### Adjusting the share of Ga replaced by Al to set the effective hole mass of GaN (wurtzite)

This section asks which share of Ga replaced by Al gives GaN (wurtzite) an effective hole mass of 0.633 mₑ, within 0.010 mₑ. Each run is a PBEsol calculation in GPAW. Runs are only possible at the following settings: 0, 16.7, 50, 83.3 and 100 %.

The search begins at 100 %, with a result of 0.656 mₑ. With the first run already at an end of the range and its value too high, there was just one direction left to go. Moving that way to 50 % gave 0.584 mₑ. A straight line through the last two runs reaches the target at about 84 %. The nearest available setting is 83.3 %, which gives 0.631 mₑ. This is close enough to the target of 0.633 mₑ, within the tolerance, and the search ends after three runs.